Calculations in w2dynamics with PBEsol+DMFT give the maximum instantaneous d-shell moment of one candidate at a time. The search covers 13 crystals of space group F-43m. The target is 3.910 μB, within 0.100 μB. Each crystal structure was first relaxed with r2SCAN, then used in these calculations. The DMFT results are for the paramagnetic state at 600 K.

Earlier calculations give the maximum lasting d-shell moment of each candidate. The table lists them.

| candidate | max. lasting moment of a d shell (μB) |
|---|---|
| ZrNi4Cu | 0.1 |
| FeCoRuGe | 2.7 |
| Fe2PtPb | 2.7 |
| Mn2AlCo | 3.2 |
| Fe2NiSn | 2.5 |
| Fe2CoSn | 2.6 |
| TiCu4Ir | 0.2 |
| TiAl2Ru | 0.0 |
| GaFe2Co | 2.4 |
| LiZrAlPd | 0.0 |
| BaSrTiNbO6 | 0.1 |
| MnCoPtGe | 3.7 |
| MnCoAuGe | 3.8 |

For crystals of space group F-43m, earlier results help. When the maximum lasting d-shell moment is larger, the maximum instantaneous d-shell moment is mostly larger as well. The choice follows this trend.

The first candidate is Fe2CoSn. Its maximum instantaneous d-shell moment comes out at 2.758 μB. Below target, so the search turns to a larger maximum lasting d-shell moment. MnCoAuGe has 3.8 μB and gives 3.892 μB. That is close enough to 3.910 μB. The search ends after two runs.